**Reaching a chosen minimum direct gap in Zn2SiSnO6 (R3) by adjusting biaxial strain in the (0001) plane**

We want to find the biaxial strain in the (0001) plane at which Zn2SiSnO6 (R3) attains a minimum direct gap of 3.42 eV, to within 0.03 eV. This is done with a series of calculations using r2SCAN in the unnamed code. A run is possible at each of -2.4, -1.2, 0, +1.2 and +2.4 %, and these are the only settings we can use.

The search opens with a run at -2.4 %, and the result is 3.54 eV.

With the first setting at the end of the range giving a value that is too high, there is only one direction left in which to look. The search therefore continues with -1.2 %, which yields 3.41 eV. Since this is within the tolerance, no further runs are needed, and the search ends after two runs.